Setting the mean nearest-neighbour distance of CdHgS2 (P3m1) through the biaxial strain in the (10-10) plane

For CdHgS2 (P3m1), the aim is to find the biaxial strain in the (10-10) plane at which the mean nearest-neighbour distance becomes 2.560 Å, within 0.001 Å. This was done with PBE, using SIESTA 5.4.2. I should say that runs are possible at -3.6, -2.4, -1.2 and 0 % and at nothing in between.

Starting at -1.2 %, the result was 2.552 Å.

Up to now the value is too low. It is known that stretching a crystal usually moves its atoms apart. Following that, the search moves on to 0 %, where the result is 2.560 Å.

This result is close enough to 2.560 Å, so no further runs are needed. The search took two runs in total.